# Candidates from sheets that contain antimony with a required energy above the bulk

This search goes through 12 sheets that contain antimony to find one with an energy above the bulk of 0.568 J/m² within 0.009 J/m². The calculations use PBE+D3(BJ) in Quantum ESPRESSO 7.5, one crystal at a time.

Previous calculations have established the layer spacing of each candidate. These values are collected here.

| candidate | layer spacing (Å) |
|---|---|
| Sb2Te2S | 9.660 |
| BiSbS3 | 9.153 |
| BiSbS2I2 | 10.101 |
| BiSbSe3 | 9.468 |
| LiSbSe2 | 11.627 |
| InSbTe2S | 9.409 |
| InSb3Te3Se3 | 9.682 |
| InSb2S4Cl | 5.594 |
| InSbSe3 | 9.259 |
| Bi3SbTe6 | 10.097 |
| SbBr3 | 6.446 |
| InSbTe2Se | 9.632 |

Since earlier results for sheets that contain antimony show that a larger layer spacing mostly goes with a higher energy above the bulk, the layer spacing serves as a guide in this search.

Starting with BiSbS3, we obtain an energy above the bulk of 0.365 J/m². Since the value is too low, the next candidate is LiSbSe2, with a larger layer spacing of 11.627 Å. Its result is 0.580 J/m². Since the value is too high, the next candidate is BiSbS2I2, with a smaller layer spacing of 10.101 Å. Its result is 0.599 J/m². For BiSbS2I2 the value moved the wrong way, which shows that the layer spacing is not the only factor. The search continues from here. Since the value is too high, the next candidate is Sb2Te2S, with a smaller layer spacing of 9.660 Å. Its result is 0.567 J/m². This is the crystal that was looked for, so the search ends here.